At which biaxial strain in the (100) plane does the volume per atom of NiCu3 (Cmmm) come to 11.12 Å³, within 0.03 Å³? I tried to answer this with PBEsol calculations in SIESTA 5.4.2. The settings available to me were limited to -2.4, -1.2, 0, +1.2 and +2.4 %.

I began with 0 %, which gives 10.96 Å³.

So far the value was too low. It is well established that stretching a crystal usually gives it more volume, so the next setting to try was +2.4 %, and it gave 11.30 Å³.

A straight line through the last two runs reaches the target at about +1.1 %. The nearest setting available is +1.2 %, and it gives 11.12 Å³.

That result lies within the tolerance, so three runs were all it took.

The table below lists every run I have just described, in the order in which I carried them out.

```
strain (%)  volume per atom (Å³)
0                          10.96
2.4                        11.30
1.2                        11.12
```